The task is to find the thickness of a film with (010) faces at which WMo2C3 (Cm) has a mean nearest-neighbour distance of 2.116 Å, to within 0.003 Å. The mean nearest-neighbour distance is calculated with r2SCAN in VASP 6.6.1. Calculations can only be carried out at the following settings: 4.3, 5.8, 7.2 and 8.7 Å.

The first run, at 4.3 Å, gives 2.073 Å.

Next comes 7.2 Å, which gives 2.115 Å. It is chosen because the first run, made at the extreme setting, gave a value that was too low, so only settings on the opposite side are left to try.

This meets the target of 2.116 Å within the tolerance, and the search ends.